This section searches 13 crystals of space group R-3m for one with an entropy at 298 K of 51.3 J/(K·mol of atoms) within 1.0 J/(K·mol of atoms). Each candidate's entropy at 298 K is calculated in turn with PBEsol, using VASP. The candidates and their mean nearest-neighbour distance, as obtained in earlier calculations, are tabulated below.

```
candidate  mean nearest-neighbour distance (Å)
ScZr2B6                                 2.0465
Bi4Se3                                  2.9540
NaTiS2                                  2.5387
Li3Ga2                                  2.6376
NaTaN2                                  2.1997
NaLaS2                                  2.8902
MgCdSe2                                 2.7593
CdPb3Te4                                3.1420
NaYSe2                                  2.8846
LiYS2                                   2.6921
AgBiTe2                                 2.9981
KLaS2                                   2.9663
NaInSe2                                 2.8234
```

For crystals of space group R-3m, previous results indicate that the entropy at 298 K is mostly higher where the mean nearest-neighbour distance is larger, and the search makes use of this.

Starting with Li3Ga2 gives an entropy at 298 K of 27.0 J/(K·mol of atoms).

Since the result is below the target, CdPb3Te4 is chosen next for its larger mean nearest-neighbour distance of 3.1420 Å. Its result is 53.8 J/(K·mol of atoms).

A straight line through the two most recent results gives an estimated mean nearest-neighbour distance of 3.0949 Å for the target. AgBiTe2, whose mean nearest-neighbour distance of 2.9981 Å is the nearest available, gives 51.7 J/(K·mol of atoms).

That matches the target of 51.3 J/(K·mol of atoms) to within tolerance, so this crystal is the one sought, found after three runs.